At what biaxial strain in the (11-20) plane does the band gap of AlBP2 (R3m) reach 1.638 eV, within 0.008 eV? This is determined by calculations with PBE0@PBE in GPAW 26.7.0. The structures used were those relaxed previously with PBEsol, a separate method. The runs are restricted to the settings -1.5, -1, -0.5 and 0 %. Intermediate values cannot be computed.

The search begins at 0 %, with a result of 1.803 eV. The first value, obtained at the extreme setting, exceeds the target. Only one side is left open, and the next run, with -1 %, gives 1.705 eV. Drawing a straight line through the last two results places the target at about -1.68 %. The run is made at -1.5 %, the nearest setting, and gives 1.642 eV. This agrees with the target of 1.638 eV within the tolerance. The search stops.

All runs described above are listed below in the order in which they were made.

| strain (%) | band gap (eV) |
|---|---|
| 0 | 1.803 |
| -1 | 1.705 |
| -1.5 | 1.642 |